Sought is the one among 10 crystals that contain magnesium whose minimum direct gap equals 2.8 eV within 0.1 eV. Each candidate is calculated in turn with PW91 using SIESTA 5.4.2. With PBEsol, the crystal structures had been relaxed prior to the calculations reported here. The mean atomic mass, already known, is listed for each candidate below.

```
candidate         mean atomic mass (u)
MgZnO2 (Pmn2_1)                  30.42
Mg3ZnO4 (Cmmm)                   25.29
Mg2Cd2Te3Se (C2)                 91.90
MgCdSnO3 (P3m1)                  50.57
MgZnO2 (C2/m)                    30.42
MgGeO3 (C2/c)                    28.99
Mg4ZnO5 (I4/mmm)                 24.26
Mg4ZnO5 (R-3m)                   24.26
Mg3ZnO4 (P4/mmm)                 25.29
Mg3ZnO4 (Pm-3m)                  25.29
```

Since earlier results for crystals that contain magnesium show a smaller minimum direct gap mostly where the mean atomic mass is higher, the candidates are chosen with this in mind. The first candidate is MgCdSnO3, with a minimum direct gap of 0.7 eV. This is too low, so a crystal with a lower mean atomic mass comes next: Mg4ZnO5 (I4/mmm), whose mean atomic mass is 24.26 u. It gives 3.7 eV. With the value above the target, MgZnO2 (Pmn2_1) is tried next for its higher mean atomic mass of 30.42 u. The result is 2.0 eV. A straight line through the last two results puts the target at a mean atomic mass of about 27.52 u. Of the candidates left, MgGeO3 comes nearest (28.99 u), and it gives 2.8 eV. With this crystal found, the search is complete after four runs.